SnAs (rock salt): adjusting the pressure to obtain a set phonon-limited resistivity at 300 K

The question was at which pressure SnAs (rock salt) would have a phonon-limited resistivity at 300 K of 6.33 μΩ cm, to within 0.10 μΩ cm. Calculations with PBEsol in ABINIT were used to answer it. Runs were possible only at the settings 0, 1.5, 3 and 4.5 GPa, so the calculations were limited to these values.

I started at 0 GPa, which gave 8.07 μΩ cm. With the first result too high at the outermost setting, only one direction was left to search. I then ran 3 GPa, and it gave 6.52 μΩ cm.

Since the last step moved toward the target without reaching it, the next run was made further on, at 4.5 GPa, and gave 5.99 μΩ cm. The search ended without a suitable setting. The target of 6.33 μΩ cm lay between the results for 3 GPa and 4.5 GPa, which are neighbouring settings, but neither result was within the tolerance. The closer one was 3 GPa, with 6.52 μΩ cm, and a straight line between the two results reached the target at about 3.5 GPa.